Finding the biaxial strain in the (0001) plane at which the maximum zone-centre phonon frequency without LO shift of SnSb2Te4 (R-3m) is 157 cm⁻¹, within 1 cm⁻¹, took several LDA calculations in CP2K 2026.2, which I describe below. I should add that I can only run the calculations at -2.4, -1.2, 0, +1.2 and +2.4 % and at nothing in between.

To begin with I tried -1.2 %, which gave 169 cm⁻¹.
The value was too high. A single run says nothing about the direction, so the second run went to 0 %, where the result was 166 cm⁻¹.
On a straight line through the previous two points the target falls at about +3.6 %. Taking the nearest setting, +2.4 %, gave 157 cm⁻¹.
Since this lies within the tolerance, the search was complete after three runs.